A screen of crystals of three elements by minimum direct gap

This brief searches 9 crystals of three elements for one whose minimum direct gap is 1.725 eV, to within 0.060 eV. Each candidate is calculated in turn with LDA, using GPAW 26.7.0. The table lists the volume per atom of each candidate, taken from earlier calculations.

\begin{tabular}{lrr}
\hline
candidate & structure & volume per atom (Å³) \\
\hline
BiTeCl & P6\_3mc & 30.7 \\
ZnGa2S4 & I-4 & 19.8 \\
HfPtS4 & P2/m & 19.1 \\
LaAlO3 & cubic perovskite & 10.5 \\
B3SbAs2 & P3m1 & 14.6 \\
Zn3In2S6 & P3m1 & 20.3 \\
SrLiP & P-62m & 21.1 \\
Al2CdSe4 & I-4 & 24.3 \\
BaTiO3 & P4mm & 12.4 \\
\hline
\end{tabular}

The choice here is guided by earlier results for crystals of three elements: a larger volume per atom mostly comes with a smaller minimum direct gap. We start with SrLiP, which gives 1.150 eV. The result lies below the target. The next candidate therefore has a smaller volume per atom: HfPtS4, at 19.1 Å³, which gives 0.780 eV. Against expectation, HfPtS4 gives a value further from the target, so the volume per atom is only part of the picture. The search continues. To bring the value up, the search moves to a smaller volume per atom. With 12.4 Å³, BaTiO3 is chosen, and it gives 2.096 eV. Next comes B3SbAs2, whose volume per atom of 14.6 Å³ is closest to the linear estimate of 14.3 Å³. Its result is 1.728 eV. That matches the target of 1.725 eV, so this is the crystal that was sought.